The density of Al2SbAs (R3m) as a function of strain along [0001] under uniaxial stress

Our task is to find the strain along [0001] under uniaxial stress that brings the density of Al2SbAs (R3m) to 3.98 g/cm³, within 0.01 g/cm³. Each trial is a calculation with MACE-MPA-0, run in MACE. Not every setting can be computed. The runs are limited to -4.5, -3, -1.5 and 0 %.

The search begins at −4.5 %, and this run gives 4.03 g/cm³. Here the result is too high. Since stretching a crystal usually lowers its density, we can tell where to look rather than guess. The next run uses −1.5 %, and it yields 3.98 g/cm³. This is within the tolerance of the target, so the search ends after two runs.